The target is a volume per atom of 17.256 Å³ for Nb2AsP (Imm2), with a tolerance of 0.020 Å³. The setting to be varied is the strain along [010] under uniaxial stress. All runs use optB88-vdW in SIESTA 5.4.2. Runs are possible at -1.5, 0, +1.5 and +3 %, and at no other setting.

At 0 %, the starting point, the value is 17.146 Å³. So far the result is too low. It is known that stretching a crystal usually gives it more volume. The search therefore moves to +1.5 %. The value there is 17.221 Å³.

The direction was correct, yet the target was not reached. We continue to +3 %. The result is 17.301 Å³. The target of 17.256 Å³ falls between the results of +1.5 % and +3 %, which are adjacent settings. Both miss the tolerance. We therefore report +1.5 % as the closest, with 17.221 Å³. A linear estimate gives about +2.2 % for the target.